At which biaxial strain in the (001) plane does the density of TiFeBi2O6 (Amm2) come to 6.67 g/cm³, within 0.01 g/cm³? Calculations with PBE in GPAW are used to answer this. Calculations are available only at the following settings: -4.5, -3, -1.5 and 0 %.

The search starts at 0 %, with a result of 6.58 g/cm³. It is known that stretching a crystal usually lowers its density. As the value was too low, the search moved to -3 %, and the result was 6.67 g/cm³. The result agrees with the target of 6.67 g/cm³ within the tolerance, so no further runs were made.